The task in this exercise is to find the share of Ca replaced by Sr that brings the Young's modulus of CaS (rock salt) to 93.05 GPa, to within 1.00 GPa, using PET-OMAD-S as implemented in UPET 0.3.1. Calculations are available only at the following settings: 0, 25, 50, 75 and 100 %.

To start, we try 75 %, which gives 83.79 GPa. One run cannot show whether to increase or decrease the setting, and the value is too low. At 25 % we obtain 92.63 GPa. The search ends at 25 % with 92.63 GPa, after two runs.